Among 14 crystals that contain indium, we searched for one with a density of states near the Fermi level of 0.32 states/eV per atom, within 0.03 states/eV per atom, calculating one candidate at a time with VASP at the r2SCAN+D3(BJ) level. The geometries were taken from earlier relaxations performed with PBE.

Each candidate's mean atomic mass, known in advance, is listed below.

| candidate | mean atomic mass (u) |
|---|---|
| Sm3InN (Pm-3m) | 116.0 |
| InCu (P3m1) | 89.2 |
| Ga3InSb2P2 (Pm) | 78.7 |
| In2SbN (P3m1) | 91.4 |
| InCu (R-3m) | 89.2 |
| InBSb2 (R3m) | 92.3 |
| LiGd2ZnIn2 (P-6m2) | 102.7 |
| AgInTe2 (P-42_1m) | 119.5 |
| Li4In2SnPb (R-3m) | 72.9 |
| AlInSbP (P3m1) | 73.6 |
| In3AsPN (P3m1) | 77.4 |
| AlIn3Sb3As (Pmmm) | 101.5 |
| AlInSbN (Pmm2) | 69.4 |
| LiLu2ZnIn2 (P-6m2) | 108.6 |

Since earlier results for crystals that contain indium show that a higher mean atomic mass mostly goes with a higher density of states near the Fermi level, the candidates are chosen with this in mind.

The search starts with Sm3InN, which yields a density of states near the Fermi level of 2.50 states/eV per atom.

As the result is too high, AlInSbN was taken next because of its lower mean atomic mass, 69.4 u, and it gives 0.28 states/eV per atom.

On a linear estimate, the target should be met at a mean atomic mass near 70.2 u. Li4In2SnPb, with a mean atomic mass of 72.9 u, is the nearest of the remaining crystals and gives 0.30 states/eV per atom.

This crystal is therefore the one that was looked for, and the search ends after three runs.